## Shear strain between [010] and [001] as a means of setting the mean nearest-neighbour distance of TaNbP2 (Imm2)

At which shear strain between [010] and [001] does the mean nearest-neighbour distance of TaNbP2 (Imm2) come to 2.505 Å, within 0.001 Å? This question is addressed by PET-OMAD-S calculations performed with UPET 0.3.1. The settings considered here are limited to 0, +1.5, +3 and +4.5 %.

Starting at 0 %, we obtain 2.515 Å. The starting setting lay at the end of the available range and produced a value that was too high. Only settings on one side are thus admissible, and +1.5 %, tested next, gives 2.510 Å. From a linear estimate through the last two points, the target should lie at roughly +3.0 %. At +3 %, the closest available setting, we obtain 2.504 Å. The target is reproduced within the tolerance, and the search terminates at this point.